We seek the share of Gd replaced by In at which GdScO3 (P-3m1) has a lattice parameter c of 23.5901 Å, to within 0.0800 Å. The lattice parameter c is calculated with PBE using the unnamed code. Consider only 0, 25, 50, 75 and 100 %, since runs at any other setting are not possible here.

A first calculation at 25 % gives 23.1884 Å. Too low. To learn which way to move, a second run follows at 0 %, giving 23.0302 Å. A straight line through the last two runs reaches the target at about 88 %. The nearest available setting is 100 %, which gives 24.3020 Å. A linear estimate based on the last two runs gives about 44 %. At 50 %, the nearest available setting, the result is 23.4041 Å. The target is bracketed by 50 % and 100 %. At 75 %, inside this interval, the calculation gives 23.8228 Å. Result. Between 50 % and 75 % there is no further setting, and the target 23.5901 Å lies between their results. Neither is within the tolerance. The best available choice is 50 %, which gives 23.4041 Å. Interpolating linearly, the target corresponds to about 61 %.

The runs described above are listed below in the order in which they were made.

| share replaced (%) | c (Å) |
|---|---|
| 25 | 23.1884 |
| 0 | 23.0302 |
| 100 | 24.3020 |
| 50 | 23.4041 |
| 75 | 23.8228 |